At what biaxial strain in the (001) plane does the electronic permittivity of K2TaNbO6 (Amm2) reach 5.72, to within 0.03? This is answered with a series of PBEsol calculations in VASP. No intermediate settings are available, as runs are limited to -1.5, -0.75, 0, +0.75 and +1.5 %.

At −1.5 %, the initial run yields 5.42. With the first run at the limit of the range giving too low a value, the remaining settings all lie on one side of it. Of these, −0.75 % is taken next. The result is 5.57. Drawing a straight line through the two most recent points suggests about 0.00 %. The closest setting that can be used is 0 %, yielding 5.73. As this falls within the tolerance, the search is complete after three runs.

The following table records each of the runs in turn, from first to last.

<table>
<tr><th>strain (%)</th><th>electronic relative permittivity</th></tr>
<tr><td>−1.5</td><td>5.42</td></tr>
<tr><td>−0.75</td><td>5.57</td></tr>
<tr><td>0</td><td>5.73</td></tr>
</table>